Using LDA in FLEUR, we compute the minimum direct gap of 10 crystals that contain tellurium one by one until a candidate reaches 1.5 eV within 0.1 eV. All calculations use structures that we first relax with r2SCAN. The table below lists the mean atomic mass, which we know in advance for all candidates.

| candidate | structure | mean atomic mass (u) |
|---|---|---|
| Sr2MgTeO6 | Fm-3m | 42.3 |
| Bi3SbTe5Se | Cm | 146.6 |
| TlAgTe | Pnma | 146.6 |
| Cs2TeCl6 | Fm-3m | 67.3 |
| Pb3TeSeS | P3m1 | 143.4 |
| La4TeSO4 | Cmmm | 77.9 |
| ZnTe | wurtzite | 96.5 |
| Pb4Te2SeS | C2/m | 149.4 |
| BaSrTe2 | R-3m | 120.0 |
| MgPb2TeO6 | Fm-3m | 66.2 |

The choice of candidates follows a trend seen in earlier results for crystals that contain tellurium. In these, a higher mean atomic mass usually comes with a smaller minimum direct gap.

The first candidate is La4TeSO4, whose minimum direct gap comes out at 2.3 eV.

Since the result is too high, the next candidate has a higher mean atomic mass. BaSrTe2 (120.0 u) gives 2.1 eV.

The value exceeds the target. We therefore choose Bi3SbTe5Se, whose mean atomic mass is higher at 146.6 u, and obtain 0.4 eV.

To bring the value up, we move to Pb3TeSeS, which has a lower mean atomic mass (143.4 u). Its result is 0.4 eV.

The search ends here without a match. Taken together with the rule that guides the search, the results so far place the wanted crystal at a mean atomic mass between 120.0 u and 143.4 u, yet none of the untried candidates lies in that range. The closest result is that of BaSrTe2, with 2.1 eV.